### Finding the biaxial strain in the (0001) plane that sets the density of GeSnTeSe (R3m)

Which biaxial strain in the (0001) plane brings the density of GeSnTeSe (R3m) to 6.10 g/cm³? We accept results within 0.02 g/cm³. Each run is done with VASP 6.6.1 at the PBEsol level. The list of possible settings is fixed: -3, -1.5, 0, +1.5 and +3 %. Runs at other settings are not possible.

The search begins at -1.5 %, with a result of 6.35 g/cm³. The last result is too high. The relevant physics is that stretching a crystal usually lowers its density. +1.5 % lies on the side this suggests. Its result is 6.18 g/cm³.

A straight line through the last two runs reaches the target at about +2.9 %. The nearest available setting is +3 %, which gives 6.09 g/cm³. This matches 6.10 g/cm³ within the tolerance. No further runs are needed.